The task is set for Ba2HfTiO6 (Fm-3m). At which biaxial strain in the (111) plane does its volume per atom come to 13.14 Å³, within 0.03 Å³? Calculations with PET-OMat-S+D3(BJ) in UPET are used to answer this. Only the settings -3, -2, -1 and 0 % are available for runs.

The starting point is 0 %. There, 13.69 Å³ is found. The present value is too high. The side to search is set by a known relation: stretching a crystal usually gives it more volume. Accordingly -1 % is used. It yields 13.50 Å³. The last two runs are joined by a straight line. It meets the target at about -2.9 %. At -3 %, the nearest setting, 13.14 Å³ is found. This lies within the tolerance of the target. The search is finished after three runs.